# Searching among crystals of space group Pm-3m for a given density of states near the Fermi level

This section seeks, among 10 crystals of space group Pm-3m, a crystal whose density of states near the Fermi level equals 0.129 states/eV per atom to within 0.020 states/eV per atom, with each candidate calculated in turn using MS2 as implemented in GPAW. The table below gives the mean nearest-neighbour distance of the candidates, taken from earlier calculations.

```
candidate,mean nearest-neighbour distance (Å)
Bi,3.22
YB6,1.82
Ga4C,2.33
CaC6,1.53
LaB6,1.85
Te,3.13
In,3.00
SrP6,2.33
Ge,2.66
CaP6,2.32
```

Among crystals of space group Pm-3m, a larger mean nearest-neighbour distance has mostly gone together with a higher density of states near the Fermi level in earlier results, which provides a guide for the search.

For the first candidate, Ge, the result is 0.450 states/eV per atom.

With the value too high, the next choice is YB6, which has a smaller mean nearest-neighbour distance of 1.82 Å and gives 0.118 states/eV per atom.

This is accordingly the crystal that the search set out to find.